The aim is to find, among 10 crystals that contain germanium, a crystal with a mean nearest-neighbour distance of 2.4623 Å, allowing 0.0100 Å. Calculations with PBEsol in the unnamed plane-wave code are done for one candidate after another.

The table below lists the mean atomic mass of each candidate, which is already known.

```
candidate       structure  mean atomic mass (u)
Ti2SiGe              Cmmm                    49
Co2Ni2SiGe3            Pm                    60
Ni4Ir4Si5Ge3           Pm                    85
Pt2SiGe            Pmn2_1                   123
ZrGe2O6             P-31m                    37
Ge4SnPb3            I-42m                   129
HfMn3Fe3Si4Ge2         P1                    59
Cu3Ge            P6_3/mmc                    66
Si3Ge2               R-3m                    46
Cs4ZrGeCl12          R-3m                    62
```

For crystals that contain germanium, earlier results indicate that the mean nearest-neighbour distance is mostly larger where the mean atomic mass is higher. This relation helps in choosing which candidate to try. A first calculation on Si3Ge2 yields 2.3818 Å. Being below the target, this result leads us to HfMn3Fe3Si4Ge2, which has a higher mean atomic mass of 59 u. The calculation returns 2.4163 Å. A linear estimate from the last two results suggests a mean atomic mass near 76 u. The closest remaining candidate is Ni4Ir4Si5Ge3, with 85 u, which yields 2.3530 Å. For Ni4Ir4Si5Ge3, the value moved the wrong way despite its mean atomic mass, which shows that other factors play a part. The search goes on. Since the value is too low, we move to a crystal with a higher mean atomic mass, namely Pt2SiGe at 123 u. Its result is 2.4579 Å. This crystal is therefore the one being looked for, and the search stops.